### Strain along [100] under uniaxial stress needed for a chosen mean nearest-neighbour distance in Al2GaN3 (Cm)

We look for the strain along [100] under uniaxial stress at which Al2GaN3 (Cm) has a mean nearest-neighbour distance of 1.911 Å. A deviation of up to 0.001 Å is accepted. Each run is a PBE calculation with VASP. Only the settings -3.6, -2.4, -1.2 and 0 % are available for runs.

At -2.4 %, the first calculation gives 1.904 Å.

The last result is too low. The relevant physics is that stretching a crystal usually moves its atoms apart. 0 % lies on the side this suggests. Its result is 1.911 Å. That is within the tolerance of the target. The search ends here.